Search over pressure for the Fermi velocity of TiSe2 (CdI2 type)

This search looks for the pressure at which the Fermi velocity of TiSe2 (CdI2 type) comes to 4.401 ×10⁵ m/s, to within 0.030 ×10⁵ m/s. PBE+D3(BJ) calculations, run in VASP 6.6.1. The grid of settings is fixed at 0, 1.5, 3 and 4.5 GPa, so every run has to use one of these.

The first calculation, at 0 GPa, returns 4.193 ×10⁵ m/s. Too low on the first run, which already used an extreme setting. The search can only continue on the opposite side. 3 GPa gives 4.591 ×10⁵ m/s. Drawing a line through the last two results gives about 1.6 GPa. At 1.5 GPa the result is 4.418 ×10⁵ m/s. This is within tolerance of the target, so the search ends.